For La2O3 (Ia-3), we searched for the biaxial strain in the (111) plane yielding a volume per atom of 18.829 Å³ within 0.030 Å³, with each run calculated at the r2SCAN level in the unnamed plane-wave code. Runs can be carried out only at 0, +0.8, +1.6 and +2.4 %, with no intermediate settings.

The first run, at +0.8 %, gives 18.575 Å³. So far the value is too low. It is known that stretching a crystal usually gives it more volume, and the search therefore continues with +2.4 %, for which we obtain 18.885 Å³. The target thus lies between the results at +0.8 % and +2.4 %, so the next run was made at +1.6 %, between the two, giving 18.730 Å³. The target of 18.829 Å³ lies between the results for the neighbouring settings +1.6 % and +2.4 %, but neither result is within the tolerance. The closer of the two is +2.4 %, with 18.885 Å³, and a straight line between the two results reaches the target at about +2.11 %.

For completeness, every run discussed in this section is collected in the following table in chronological order.

```
strain (%)  volume per atom (Å³)
0.8                       18.575
2.4                       18.885
1.6                       18.730
```